**Finding the biaxial strain in the (100) plane that gives GeSnO4 (P2/c) the wanted mean nearest-neighbour distance**

This search concerns GeSnO4 (P2/c). We want the biaxial strain in the (100) plane at which its mean nearest-neighbour distance is 1.9035 Å, within 0.0010 Å. All runs use r2SCAN in the unnamed code. Only the settings -3.6, -2.4, -1.2 and 0 % can be used for the runs.

Run 1 is at -1.2 %. We get 1.8946 Å.

The current value is too low. Because stretching a crystal usually moves its atoms apart, the next setting is 0 %. This run gives 1.9039 Å.

This lies within the tolerance. The search took two runs.

If we interpolate between the runs, we get exactly 1.9035 Å at about -0.05 %.